The question for this entry: at which biaxial strain in its plane does the mean nearest-neighbour distance of ZrHfSe4 (single layer) reach 2.696 Å, within 0.001 Å? We answer it with PBE calculations in GPAW. Runs are possible only at 0, +0.8, +1.6 and +2.4 %.

The first run, at 0 %, gives 2.691 Å.

The current result is too low. It helps to recall that stretching a crystal usually moves its atoms apart. Following that, we moved to +0.8 %, with a result of 2.697 Å. This is close enough to the target of 2.696 Å, and the search stops after two runs.